This section follows a search for the biaxial strain in the (001) plane that gives MoGe (P2_13) a volume per atom of 15.80 Å³, within 0.03 Å³, the volume per atom being calculated with PBE in GPAW. The calculations, however, can be carried out only at the settings -1, 0, +1 and +2 %, and the answer must therefore be sought among these values.

At +2 %, the starting point, the result is 16.01 Å³. It is known that stretching a crystal usually gives it more volume. With the current value too high, this fixes the side on which the search must continue, and the run with 0 % returned 15.57 Å³. A straight line through the last two runs reaches the target at about +1.0 %. The nearest available setting is +1 %, which gives 15.79 Å³. This lies within the tolerance, and the search ends here.